The biaxial strain in the (0001) plane is sought at which NaLiTa2O4 (P-3m1) has a band gap of 2.40 eV, with a tolerance of 0.02 eV. Calculations with HSE06@PBE in GPAW 26.7.0 decide the question. Structures: relaxed with PBE prior to these calculations. Runs can be performed at -0.8, 0, +0.8 and +1.6 %, and at no other setting.

The search begins at -0.8 %, where the value obtained is 2.47 eV.

With 0 %, the next run gives 2.41 eV. This setting was chosen because the first run, made at the outermost available setting, gave a value above the target, which leaves settings on one side only.

With this result the target of 2.40 eV is reached within the tolerance, and the search stops.